The target is an effective electron mass of 0.127 mₑ for GeSb2Te2Se2 (single layer), with an accepted deviation of 0.001 mₑ. The required biaxial strain in its plane is found from a series of PBE calculations in SIESTA. The crystal structures used here had been relaxed beforehand with PBEsol. The available settings are limited to -1.5, 0, +0.75 and +1.5 %, and no runs are possible at other values.

The initial setting is +1.5 %, for which the calculation gives 0.120 mₑ.

The first run was made at the extreme setting of the range, and the value obtained there was too low. Only settings on one side remain, so +0.75 % is run next. It gives 0.127 mₑ. The search therefore ends, the target of 0.127 mₑ having been reached within the tolerance after two runs.